## Matching a required density across crystals of two elements

The aim was to find, among 10 crystals of two elements, a crystal whose density equals 10.614 g/cm³ to within 0.300 g/cm³. Each candidate was calculated in turn using MACE-MPA-0 in MACE. The mean atomic mass of every candidate is known in advance and is given in the following table.

| candidate | mean atomic mass (u) |
|---|---|
| Ni7Pd (P2/m) | 64.7 |
| Ir3Se8 (R-3) | 109.9 |
| AlFe (CsCl type) | 41.4 |
| Pd4Se (P-42_1c) | 100.9 |
| InN (WC type) | 64.4 |
| SnSb (rock salt) | 120.2 |
| Si9Ge5 (C2) | 44.0 |
| CaSe (rock salt) | 59.5 |
| Nb3Pb (Pm-3n) | 121.5 |
| Rh2Ru5 (C2/m) | 101.6 |

Among crystals of two elements, earlier results show that a higher mean atomic mass generally goes with a higher density. This trend guided the choice of candidates.

The initial candidate was CaSe, whose density came out at 3.708 g/cm³. To raise the value, a candidate with a higher mean atomic mass was selected. Nb3Pb, with 121.5 u, gave 10.423 g/cm³. As the value lies within the tolerance, this is the crystal sought, found after two runs.